**Searching crystals that contain calcium for a wanted effective electron mass**

To find which of 11 crystals that contain calcium comes within 0.020 mₑ of an effective electron mass of 0.409 mₑ, I ran PBEsol in Quantum ESPRESSO for one candidate at a time. Earlier calculations already give the band gap of every candidate. They are listed below.

\begin{tabular}{lr}
\hline
candidate & band gap (eV) \\
\hline
CaSe (rock salt) & 1.87 \\
Ca4PdO6 (R-3c) & 1.83 \\
Ca2ZrHfO6 (Fm-3m) & 3.49 \\
KCaHfNbO6 (F-43m) & 2.50 \\
CaLiGaP2 (I-4m2) & 0.44 \\
Ca2MgCdI2N2 (Cmm2) & 0.65 \\
Ca2SnO4 (I4/mmm) & 2.93 \\
SrCaTi2O6 (Fm-3m) & 1.87 \\
CaZrO3 (I4/mcm) & 3.72 \\
BaCa2PbBiSbS (I4mm) & 0.32 \\
Ca2Mg2OF6 (Pmmn) & 4.65 \\
\hline
\end{tabular}

For crystals that contain calcium, earlier results show a larger effective electron mass mostly in those with a larger band gap. The search follows this.

1. I started with CaLiGaP2. Its effective electron mass comes out as 0.272 mₑ.
2. The value is too low, so a larger band gap is needed. Ca2MgCdI2N2, at 0.65 eV, gives 0.276 mₑ.
3. That is too low, so the next candidate has a larger band gap: Ca4PdO6, at 1.83 eV. It gives 1.716 mₑ.

The search is done and did not find the crystal. Judging from the rule and the three runs made, it should have a band gap between 0.65 eV and 1.83 eV, and none of the candidates not yet tried lies between those values. Of what was computed, Ca2MgCdI2N2 came closest at 0.276 mₑ.